Goal: the pressure at which the maximum zone-centre phonon frequency without LO shift of AlSb (zinc blende) reaches 325 cm⁻¹, within 2 cm⁻¹. Calculations with PET-OMAD-S in UPET 0.3.1 answer this. Only the settings 0, 2, 4 and 6 GPa are available for runs.

The first run, at 0 GPa, gives 309 cm⁻¹. Since the first run, at an extreme setting, came out too low, settings on only one side are left. Next: 4 GPa, giving 335 cm⁻¹. The last two runs, joined by a straight line, point to about 2.5 GPa. The nearest setting available is 2 GPa, which gives 324 cm⁻¹. The result meets the target of 325 cm⁻¹ within tolerance, and the search is complete.

The runs described above are collected below in the order they were carried out.

| pressure (GPa) | max. phonon at Γ, no LO shift (cm⁻¹) |
|---|---|
| 0 | 309 |
| 4 | 335 |
| 2 | 324 |